Calculations in GPAW 26.7.0 with PBEsol are used here. They should find the thickness of a hydrogen-capped film with (010) faces at which Ge2SnC3 (Imm2) reaches a minimum direct gap of 1.83 eV, within 0.05 eV. For this search, the available settings are 5, 10, 15 and 20 Å. Values in between cannot be calculated.

Run one is at 5 Å. It yields 2.54 eV. The first run used the setting at one end of the range. Its result was too high. Only settings on one side remain, so 15 Å comes next. It gives 1.60 eV. Between 5 Å and 15 Å the target is crossed. So the next run is at 10 Å. It gives 1.84 eV. That is close enough to 1.83 eV. The search stops after three runs.